For V6CN5 (P2/m), the biaxial strain in the (001) plane is changed until the mean nearest-neighbour distance is 2.0207 Å, within 0.0010 Å. All runs are done with PBEsol in VASP 6.6.1. Only the values -1, 0, +1 and +2 % can be sampled in the calculations.

The search begins at 0 %, which gives 2.0243 Å.

The value is too high at this point. We moved to -1 %, since stretching a crystal usually moves its atoms apart. The new value is 2.0173 Å. We found no setting that fits. -1 % and 0 % are neighbouring settings, and their results bracket the target of 2.0207 Å. Both fall outside the tolerance. -1 % gives the closest value, 2.0173 Å. A straight line between the two results meets the target at about -0.5 %.